This brief looks for the biaxial strain in the (001) plane at which SrTi2PbO6 (Fm-3m) has a volume per atom of 12.283 Å³, to within 0.020 Å³. The calculations use PBEsol and are run with GPAW. For reference, the available settings are -1, 0, +1 and +2 %, and no others.

At 0 %, the first calculation yields 11.970 Å³.

So far the result is too low, and stretching a crystal usually gives it more volume. The search therefore continues with +2 %, and the value becomes 12.293 Å³.

This lies within the tolerance, so the search ends after two runs.